At which biaxial strain in the (111) plane does SnO2 (Pa-3) reach a volume per atom of 10.98 Å³, within 0.03 Å³? We answer that by running rigid-ion Morse calculations in LAMMPS. Keep in mind that the choices are -2, -1, 0, +1 and +2 %. We can't do a run at any other setting.

We start at 0 % and get 11.11 Å³.

So far the result is too high. The physics helps here: stretching a crystal usually gives it more volume. Following that, we pick -2 %, which comes out at 10.84 Å³.

The linear estimate from the last two runs puts the target at about -1.0 %. At -1 %, the nearest option, we get 10.97 Å³.

This is close enough to 10.98 Å³, within the tolerance, so the search is done after three runs.